The biaxial strain in the (100) plane is sought at which the minimum direct gap of LiInI2Br2 (P2/m) comes to 1.684 eV, within 0.005 eV. The minimum direct gap is calculated with PBE+D3(BJ) in ABINIT. Only the settings -1, 0, +1 and +2 % are available for calculation.

At 0 %, the first run gives 1.649 eV. The value is too low. One run does not give the direction, so a second run follows at +2 %: 1.712 eV.

The linear estimate is about +1.1 %, and the nearest setting available is +1 %. It gives 1.687 eV. The result lies within the tolerance around the target 1.684 eV. The search stops after three runs.